**HfNbGe2O8 (C222): setting the uniaxial stress by strain along [010] under uniaxial stress**

The goal is the strain along [010] under uniaxial stress at which HfNbGe2O8 (C222) has a uniaxial stress of 1.653 GPa, to within 0.400 GPa. Runs use PET-OMat-S in UPET. The calculations can be run at -2.4, -1.2, +1.2 and +2.4 % and at no other settings.

A first run at -1.2 % yields -1.790 GPa. The current result is too low, and more stretching needs more tensile stress. The search therefore moves to +1.2 % and obtains 1.839 GPa. The result lies within the tolerance, and the search ends after two runs. Exactly 1.653 GPa would need about +1.08 %, interpolated from the runs.